To identify the share of In replaced by Ga giving a lattice parameter a of 5.757 Å (tolerance 0.020 Å) for InAs (zinc blende), we performed SevenNet-0 calculations in SevenNet 0.13.0 at several settings. Runs are available at 0, 25, 50, 75 and 100 % and at no other settings.

The first run, at 25 %, gives 6.084 Å. As the result lies above the target and one point alone does not show which way to proceed, we tried 0 % next, obtaining 6.191 Å. The previous step increased the deviation from the target. The next setting, 50 %, lies on the opposite side and gives 5.974 Å.

The change is in the correct direction but too small. A run at 75 %, further along, gives 5.861 Å. The last two values, joined by a straight line, point to about 98 %. Since 100 % is the closest available setting, it was used next and gives 5.751 Å. With the target of 5.757 Å now matched within the tolerance, the search ends after five runs.